I looked for the pressure at which BaSe (rock salt) has a mean nearest-neighbour distance of 3.3153 Å, within 0.0030 Å. The runs used r2SCAN in VASP. We can only run it at 0, 0.5, 1 and 1.5 GPa.

I started at 0 GPa. That gave 3.3362 Å. So far the value is too high. Since pressure usually brings the atoms closer together, the next setting should be 0.5 GPa. It gives 3.3222 Å. Right direction, not far enough. I moved on to 1 GPa, and got 3.3089 Å. The search ends without a match. The target of 3.3153 Å lies between the results for 0.5 GPa and 1 GPa, which are neighbouring settings. Both miss the tolerance. 1 GPa comes closest, with 3.3089 Å. A line between the two points gives about 0.76 GPa.